# Tuning the density of Ag3W4 (Fmm2) by adjusting the strain along [001] under uniaxial stress

We want to find the strain along [001] under uniaxial stress at which Ag3W4 (Fmm2) has a density of 15.275 g/cm³, allowing a tolerance of 0.020 g/cm³. The calculations use PBE in the unnamed plane-wave code. The available settings for this search are -4.5, -3, -1.5 and 0 %, so the answer has to be taken from these alone.

At 0 %, the starting point, the result is 15.028 g/cm³. Because stretching a crystal usually lowers its density, a result that is too low tells us which side of the range to try next. We therefore choose -1.5 % and obtain 15.148 g/cm³. Drawing a straight line through the two most recent points gives roughly -3.1 % for the target. The closest setting we can use is -3 %, and it yields 15.262 g/cm³. The result is close enough to the target of 15.275 g/cm³, and the search stops after three runs.